### Locating a chosen defect formation energy among titanium vacancies

Which of 9 titanium vacancies has a defect formation energy of 1.83 eV, within 0.20 eV? To find out, the defect formation energy is calculated with PET-OMat-S in UPET for one candidate at a time. Each candidate has an outward shift of the neighbours known from earlier calculations. These values appear in the following table.

```
candidate  crystal structure                                      defect  mean outward shift of neighbours (Å)
TiAlC2                  R-3m                Ti vacancy, cell of 27 atoms                                 0.071
TiReSi                 P-62m                Ti vacancy, cell of 26 atoms                                −0.047
TiAlNi6               P4/mmm                Ti vacancy, cell of 31 atoms                                −0.047
Ti3WC2                  Ima2  Ti vacancy (site 2 of 2), cell of 23 atoms                                 0.011
Ti3Ga               P6_3/mmc                Ti vacancy, cell of 23 atoms                                −0.035
TiIrSi2               Pmc2_1                Ti vacancy, cell of 31 atoms                                −0.111
Ti4AlInC2              P-6m2  Ti vacancy (site 2 of 2), cell of 31 atoms                                 0.085
HfTi5W2C8               C2/m  Ti vacancy (site 1 of 3), cell of 31 atoms                                 0.053
Ti3Se4                P6_3/m                Ti vacancy, cell of 27 atoms                                −0.020
```

Previous results for titanium vacancies indicate that a larger outward shift of the neighbours mostly comes with a higher defect formation energy. Candidates are chosen with this in mind.

1. A first calculation, for the Ti vacancy in Ti3Se4, yields a defect formation energy of 2.32 eV.
2. This is too high, so a crystal with a smaller outward shift of the neighbours comes next: the Ti vacancy in Ti3Ga, with −0.035 Å. It gives 1.73 eV.

Since this falls within the tolerance, the search is complete and this crystal is the answer.